Among 8 crystals that contain gallium, a crystal is sought whose minimum direct gap equals 3.09 eV to within 0.08 eV. Candidates are calculated one after the other with r2SCAN in the unnamed plane-wave code.

The shortest interatomic distance of each candidate is known from earlier calculations and is listed below.

| candidate | shortest distance (Å) |
|---|---|
| Ga2O3 (C2/m) | 1.833 |
| Ga2O3 (corundum) | 1.925 |
| GaN (wurtzite) | 1.946 |
| GaAs (zinc blende) | 2.453 |
| GaAlAs2 (R3m) | 2.453 |
| GaSb (zinc blende) | 2.655 |
| GaP (zinc blende) | 2.360 |
| Ga2S3 (P-3m1) | 2.334 |

In earlier results for crystals that contain gallium, the shortest interatomic distance and the minimum direct gap mostly move in opposite directions: a larger shortest interatomic distance goes with a smaller minimum direct gap. This is used to select candidates. The first candidate is Ga2S3, whose minimum direct gap comes out as 1.09 eV. The result lies below the target. Moving to a smaller shortest interatomic distance, the next candidate is Ga2O3 (C2/m), at 1.833 Å, and it gives 3.07 eV. The search is complete, since this crystal meets the target, 3.09 eV.